The question was which of 14 films that contain zirconium had an ionisation energy of 7.41 eV, within 0.10 eV. We calculated the ionisation energy one candidate at a time, with PBEsol in GPAW. Earlier work had computed the mean nearest-neighbour distance for all candidates. The values follow.

| candidate | crystal structure | film | mean nearest-neighbour distance (Å) |
|---|---|---|---|
| ZrGeO4(100) | I-4m2 | 3.8 Å | 1.8708 |
| ZrHfSe2O2(010) | – | 7 Å, Se at the surface | 2.2260 |
| ZrHfS4(010) | P2_1/c | 9.4 Å | 2.4669 |
| BaCaZr2O6(100) | Imm2 | 8.8 Å | 2.0996 |
| ZrSiO4(001) | I4_1/a | 5.2 Å | 1.7385 |
| ZrHfO4(010) | Pc | 10.1 Å | 2.0518 |
| ZrO2(001) | – | 8 Å, O at the surface | 1.9869 |
| ZrSiC2(11-20) | R3m | 6.6 Å | 1.9244 |
| ZrS2(100) | Pca2_1 | 6.4 Å | 2.4142 |
| ZrGeTe4(110) | Cmc2_1 | 7.7 Å | 2.7110 |
| Zr2HfS6(11-20) | P-3m1 | 4.7 Å | 2.4885 |
| ZrPtGe(110) | half-Heusler | 10.8 Å | 2.5886 |
| ZrTiO4(100) | Pmn2_1 | 7.8 Å | 1.8514 |
| SrZrBi2(11-20) | R-3m | 8.6 Å | 2.9863 |

We relied on a trend seen in films that contain zirconium. Where the mean nearest-neighbour distance was larger, the ionisation energy was mostly lower. The next candidate was picked on that basis. A first calculation on ZrGeTe4(110) gave an ionisation energy of 4.80 eV. Below the target. A crystal with a smaller mean nearest-neighbour distance was needed. We took ZrHfO4(010) (2.0518 Å), which gave 7.09 eV. A straight line through the last two results put the target at a mean nearest-neighbour distance of about 1.9597 Å. Of the crystals left, ZrO2(001) came nearest, with 1.9869 Å. It gave 7.16 eV. This was too low. We picked ZrSiC2(11-20), with a smaller mean nearest-neighbour distance of 1.9244 Å. The result was 3.66 eV. This time the rule of thumb failed. ZrSiC2(11-20) was further from the target. So mean nearest-neighbour distance was not all that counted, and we continued. Since the value lies below the target, we turn to ZrTiO4(100), whose mean nearest-neighbour distance is smaller at 1.8514 Å. It gives 7.39 eV. That was within the tolerance, so this crystal was the one sought. No more crystals were tried.